Finding the pressure at which AlGaIn2AsP3 (Pmm2) reaches a target lattice parameter a

At which pressure the lattice parameter a of AlGaIn2AsP3 (Pmm2) comes to 3.989 Å, within 0.003 Å, is settled here by calculations with SevenNet-0+D3(BJ) in SevenNet 0.13.0. Only the settings 0, 1, 2 and 3 GPa were available for the runs.

The first run, at 0 GPa, gives 4.041 Å. It is known that pressure usually shortens the lattice parameters. With the present value too high, the next run therefore uses 1 GPa, which yields 4.023 Å. Linear estimation from the last two runs gives about 2.9 GPa. Of the available settings, 3 GPa lies nearest, and it yields 3.988 Å. With 3.988 Å at 3 GPa, the target of 3.989 Å is met, after three runs in total.